# A screen of crystals of four elements by elastic constant C11

This page records a search among 16 crystals of four elements for an elastic constant C11 of 301 GPa (tolerance 10 GPa). Each candidate was calculated individually with PET-OMAD-S as implemented in UPET.

For each candidate, the mean nearest-neighbour distance has already been calculated. These values are collected below.

\begin{tabular}{lrr}
\hline
candidate & structure & mean nearest-neighbour distance (Å) \\
\hline
MgHgPtSi & P6\_3mc & 2.6416 \\
Al2InBiAs2 & P3m1 & 2.5589 \\
ZnSiBiAs & R3m & 2.4548 \\
Cs2HgSnTe4 & I-42m & 3.0358 \\
AlGa4InN6 & P3m1 & 1.9489 \\
Zr2MoC2N & P3m1 & 2.2339 \\
TaNbRuW & F-43m & 2.7418 \\
BaSrHgSb2 & P3m1 & 3.1574 \\
CaMg2BiAs & P3m1 & 2.8162 \\
SrZnSbF & P4/nmm & 2.6040 \\
Sc6InB2Sb & P4/mmm & 2.4867 \\
Cd5Te2Se2S & R3m & 2.6499 \\
Zn5Te2SeS2 & I-4m2 & 2.4408 \\
VGaGeC & R3m & 2.0772 \\
SnPb2SeS2 & P-3m1 & 2.9333 \\
Al3BAs2P2 & P3m1 & 2.2486 \\
\hline
\end{tabular}

Within crystals of four elements, the mean nearest-neighbour distance and the elastic constant C11 have mostly moved in opposite directions in earlier results, those with a larger mean nearest-neighbour distance having a lower elastic constant C11. The next candidate is chosen accordingly.

Starting with Al2InBiAs2, the result is 76 GPa. To raise the result, a candidate with a smaller mean nearest-neighbour distance is needed. AlGa4InN6, at 1.9489 Å, gives 297 GPa. The result falls within the tolerance, so this crystal is the one that was looked for, and the search ends after two runs.